### Films that contain gallium: picking a crystal by its ionisation energy

Among 9 films that contain gallium, you look for an ionisation energy of 5.66 eV, with a tolerance of 0.05 eV. The calculations run one by one in Quantum ESPRESSO with PBE.

Previous calculations supply the band gap of all candidates, listed below.

| candidate | crystal structure | film | band gap (eV) |
|---|---|---|---|
| Li3Al2GaO6(10-10) | P31m | 9.3 Å | 2.06 |
| Ga2SbP(100) | Pmn2_1 | 6.2 Å | 0.67 |
| Al4GaP5(100) | I-4 | 13.1 Å | 0.89 |
| Ga2AsP(100) | Pmn2_1 | 4.0 Å | 1.92 |
| ScAl2GaN4(110) | P4mm | 10.7 Å | 1.02 |
| GaAlN2(11-20) | P3m1 | 7.9 Å | 2.06 |
| Ga3AlN4(010) | Cm | 4.8 Å | 1.39 |
| Al2GaP3(010) | Imm2 | 5.8 Å | 0.59 |
| GaInBi2(11-20) | P3m1 | 9.4 Å | 0.43 |

The choice follows a trend from earlier results for films that contain gallium. Where the band gap is larger, the ionisation energy is mostly higher as well. Ga3AlN4(010) comes first, with an ionisation energy of 5.52 eV. Since the value falls short of the target, Ga2AsP(100) comes next, with a larger band gap of 1.92 eV. It gives 5.63 eV. Ga2AsP(100) meets the target with 5.63 eV, after two runs.